Which of 11 crystals of three elements has a band gap of 2.2 eV, within 0.1 eV? I calculated the band gap with PBE0 in VASP, one candidate at a time. Before these calculations, I had relaxed the crystal structures with LDA.

The mean atomic mass is already known for all candidates, as listed here:

| candidate | mean atomic mass (u) |
|---|---|
| GaInN2 (P-4m2) | 53.1 |
| Mg3ZnO4 (P4/mmm) | 25.3 |
| Ga2InAs3 (Imm2) | 79.8 |
| Sc3InN4 (Cmmm) | 38.2 |
| Mn2P2O7 (C2/m) | 25.8 |
| ZnCdTe2 (P-4m2) | 108.2 |
| InAlN2 (P3m1) | 42.5 |
| AlInO3 (R3c) | 38.0 |
| SrTiO3 (P4mm) | 36.7 |
| ZrTiO4 (Cmmm) | 33.8 |
| In3AsP2 (P3m1) | 80.2 |

Earlier results for crystals of three elements show that those with a higher mean atomic mass mostly have a smaller band gap, and I used this to guide my choice.

First up is Mg3ZnO4, with a band gap of 5.4 eV. The result is above the target, so I picked In3AsP2, whose mean atomic mass is higher at 80.2 u. It gives 1.9 eV. The linear estimate from the last two results is a mean atomic mass of about 75.5 u. Ga2InAs3, with 79.8 u, is nearest among those left and gives 1.8 eV. Against the rule of thumb, the result for Ga2InAs3 drifted away from the target. The mean atomic mass alone does not decide, and I went on. Since the value is too low, I chose GaInN2, with a mean atomic mass of 53.1 u, which is lower. The result is 2.2 eV. That value is what I was looking for, so the search ends with this crystal.